Bulk modulus across crystals that contain barium and choice of a crystal with the wanted value

Among 11 crystals that contain barium, one with a bulk modulus of 24.2 GPa to within 4.0 GPa was sought. Candidates were calculated one at a time with SevenNet-0 in SevenNet.

From earlier calculations, the formation energy is already known for every candidate. These values are collected below.

```json
[
  {"candidate": "Ba2TiPbO6", "structure": "Fm-3m", "formation energy (eV/atom)": -2.42},
  {"candidate": "Ba2ZrPbO6", "structure": "P4/mmm", "formation energy (eV/atom)": -2.50},
  {"candidate": "Ba2ZrTaO6", "structure": "P4/mmm", "formation energy (eV/atom)": -3.08},
  {"candidate": "BaZnNF", "structure": "P4/nmm", "formation energy (eV/atom)": -1.50},
  {"candidate": "BaSr2Nb3O9", "structure": "P-3m1", "formation energy (eV/atom)": -2.79},
  {"candidate": "Ba2NbO4", "structure": "I4/mmm", "formation energy (eV/atom)": -2.75},
  {"candidate": "Ba4CaO5", "structure": "I4/mmm", "formation energy (eV/atom)": -2.58},
  {"candidate": "BaTiSO2", "structure": "Pm", "formation energy (eV/atom)": -2.60},
  {"candidate": "BaAlBO3F2", "structure": "P-62c", "formation energy (eV/atom)": -3.21},
  {"candidate": "BaSrZrTiO6", "structure": "Pmm2", "formation energy (eV/atom)": -3.20},
  {"candidate": "Ba2SiN2Cl2", "structure": "C2/m", "formation energy (eV/atom)": -1.40}
]
```

In earlier results for crystals that contain barium, a higher formation energy usually came with a lower bulk modulus. Candidates were selected with this in mind.

To begin, Ba4CaO5 is taken, giving a bulk modulus of 57.4 GPa. The value lies above the target. The search therefore moves to Ba2TiPbO6, whose formation energy of -2.42 eV/atom is higher, and obtains 112.5 GPa. This step, to Ba2TiPbO6, took the result away from the target despite the rule of thumb, and the formation energy is therefore not all that matters. As the value is above the target, Ba2SiN2Cl2 is chosen next for its higher formation energy of -1.40 eV/atom, and it gives 26.8 GPa. The search thus ends with this crystal, which meets the target within the tolerance.